Which biaxial strain in its plane gives BN (single layer) a band gap of 4.507 eV, to within 0.010 eV? Runs with PBEsol in ABINIT settle the question. Only the settings -1, 0, +1 and +2 % are available for runs.

A first calculation at −1 % gives 4.729 eV. The first value is too high, and the setting behind it already lies at the edge of the range. The remaining candidates all lie on one side, and 0 % comes next. It yields 4.652 eV. A straight line through the two latest points meets the target at roughly +1.9 %. At +2 %, the nearest setting, the result is 4.500 eV. With this result the search is complete.